### Screening crystals that contain aluminium for a given band gap

Among 12 crystals that contain aluminium, which one has a band gap of 1.272 eV, within 0.050 eV? GFN1-xTB calculations in tblite 0.8.0 are run for one candidate at a time.

The table below gives the volume per atom of every candidate. These values come from earlier calculations.

| candidate | volume per atom (Å³) |
|---|---|
| AlB3As2N2 (R3m) | 11.020 |
| AlB6As7 (Fmm2) | 17.834 |
| AlB6As3N4 (Cm) | 9.534 |
| AlB3N4 (P-43m) | 7.235 |
| AlB3P2N2 (Cm) | 10.490 |
| AlB3P4 (Pmm2) | 18.797 |
| AlB3P4 (P-43m) | 14.335 |
| AlB7P8 (Pmm2) | 17.084 |
| AlB7P4N4 (Pmm2) | 12.687 |
| AlB5PN5 (Cm) | 12.261 |
| AlB3N4 (P3m1) | 7.237 |
| AlB3N4 (R3m) | 7.225 |

For crystals that contain aluminium, earlier results indicate that the band gap is mostly smaller where the volume per atom is larger. The search uses this to decide which candidate to try.

1. Starting with AlB3As2N2 gives a band gap of 0.000 eV.
2. The result is below the target. AlB3N4 (P3m1) has a smaller volume per atom (7.237 Å³) and is tried next. It gives 1.190 eV.
3. Too low. Next is a crystal with a smaller volume per atom, AlB3N4 (R3m) at 7.225 Å³. Result: 1.269 eV.

That matches 1.272 eV. Search done after three runs.